Among 15 crystals of four elements, one with a volume per atom of 11.68 Å³, within 0.60 Å³, is sought. Candidates are calculated one at a time with MACE-MPA-0 in MACE.

The candidates and their known mean atomic mass are these:

| candidate | mean atomic mass (u) |
|---|---|
| NbWSi3Ge (Cm) | 72 |
| Ca2ZnCdO4 (Pmm2) | 40 |
| MgCd2PbO4 (Amm2) | 65 |
| SrAl2GaAs (P3m1) | 57 |
| Pb2Sb2Te3S2 (Cm) | 123 |
| YGaIn2P4 (Pmm2) | 64 |
| ZrTiV4Si12 (P2) | 38 |
| Fe2NiCuPt4 (Pmma) | 127 |
| MgTiCu2O4 (C2/m) | 33 |
| Sc3Al2InN6 (Cm) | 32 |
| AlAuPt10P2 (Pmmm) | 160 |
| LuTiSO2 (P4/mmm) | 57 |
| Mg2Hg2SeS3 (R3m) | 78 |
| In4Au4Sn3Sb (Pm) | 144 |
| Sc4GaIn2N7 (Imm2) | 41 |

Among crystals of four elements, a higher mean atomic mass has mostly come with a larger volume per atom in earlier results, which guides the selection.

1. Starting with Sc3Al2InN6, the result is 10.75 Å³.
2. This result is too low, so a crystal with a higher mean atomic mass is taken next: ZrTiV4Si12, with a mean atomic mass of 38 u. It gives 13.47 Å³.
3. Since the result is too high, MgTiCu2O4 is taken next, with its lower mean atomic mass of 33 u. It gives 11.67 Å³.

This crystal is therefore the one sought, found after three runs.